Problem: at which pressure does the density of Au5Sn (R32) reach 16.863 g/cm³, to within 0.090 g/cm³? We answer this with r2SCAN+rVV10 calculations in the unnamed plane-wave code. Keep in mind that calculations are available only at 0, 5, 10, 15 and 20 GPa, so the answer has to be one of these settings.

The calculation at 20 GPa comes out at 18.774 g/cm³. So far the result is too high. Recall that pressure raises the density. Following that, we try 15 GPa next and obtain 18.381 g/cm³. A straight line through the last two runs reaches the target at about -4.3 GPa. The nearest available setting is 0 GPa, which gives 16.915 g/cm³. The result lies within the tolerance, and we are done.